# Share of Al replaced by La required for a given lattice parameter a of AlCuO2 (R-3m)

This search looks for the share of Al replaced by La that gives AlCuO2 (R-3m) a lattice parameter a of 3.6936 Å, allowing 0.0700 Å. All runs are done in VASP with PBEsol. Only the settings 0, 33.3, 66.7 and 100 % are accessible to the calculations.

The search starts at 100 %, which gives 3.8193 Å. The first run used the outermost setting and gave a value that is too high. Only settings on one side remain, so the next run uses 33.3 %. It gives 3.1341 Å.

The runs at 33.3 % and 100 % lie on either side of the target. A run at 66.7 %, between them, yields 3.4912 Å. The target of 3.6936 Å lies between the results for 66.7 % and 100 %, two neighbouring settings, but neither result is within the tolerance. The search ends without a match. The closest result is 3.8193 Å, from 100 %. A straight line between the two results reaches 3.6936 Å at about 87 %.